**Target formation energy in crystals that contain niobium**

Goal: a formation energy of -0.4511 eV/atom, within 0.0700 eV/atom, among 13 crystals that contain niobium. Method PBEsol, program Quantum ESPRESSO, one crystal per run. Candidates with their mean nearest-neighbour distance, as calculated before:

| candidate | mean nearest-neighbour distance (Å) |
|---|---|
| TaNb4N5 (R-3m) | 2.182 |
| NbMoN (P3m1) | 2.110 |
| NbReW (Cmme) | 2.699 |
| NbAl2Pt (I-4m2) | 2.692 |
| ZrTaNbRu3 (P4mm) | 2.706 |
| ZrHfNb2N4 (P-6m2) | 2.211 |
| Zr2TiNb3 (P-6m2) | 2.773 |
| NbV2WSe8 (Imm2) | 2.429 |
| Nb3VC2N2 (Cm) | 2.144 |
| LiLaNb2O7 (I-4m2) | 2.006 |
| NbAlCo2 (Heusler) | 2.550 |
| Ta5NbC6 (Pmmm) | 2.215 |
| Ti7NbN8 (C2/m) | 2.091 |

Earlier results for crystals that contain niobium show that a larger mean nearest-neighbour distance mostly goes with a higher formation energy. This guides the choice of candidates here.

The first candidate, ZrHfNb2N4, gives -1.6116 eV/atom.

To bring the result up, NbAlCo2 is calculated next, with a larger mean nearest-neighbour distance of 2.550 Å. It gives -0.4063 eV/atom.

This is the crystal sought. Search closed.